The question is which of 11 crystals of four elements has a mean nearest-neighbour distance of 2.665 Å, within 0.030 Å. I calculate the mean nearest-neighbour distance for one candidate at a time with PBEsol in VASP. The candidates and their known mean atomic masses:

```
candidate,mean atomic mass (u)
Ti3Ta2CN4 (Cm),57
KLiIBr (R3m),63
HfTiSiGe (Pmma),82
GeSnSb4Se8 (Cm),94
HfTi2SiS8 (Pmmm),47
Ga2BSbAs2 (I-4m2),70
Ga3In3As2N4 (P3m1),63
K2WI3Br3 (R3m),98
MgZnHgTe3 (Cm),112
AlIn2SbAs2 (P3m1),88
ZrHfNb2O8 (Pm),49
```

Guide for the search: among crystals of four elements, earlier results show that a higher mean atomic mass mostly comes with a larger mean nearest-neighbour distance.

Run 1: K2WI3Br3, with a mean nearest-neighbour distance of 2.839 Å. Too high. The next candidate has a lower mean atomic mass: AlIn2SbAs2 (88 u). The result is 2.584 Å. Linear estimate from the last two results: the target at a mean atomic mass near 91 u. The closest remaining candidate is GeSnSb4Se8, with 94 u, and it yields 2.685 Å. This is the crystal sought. The search is complete.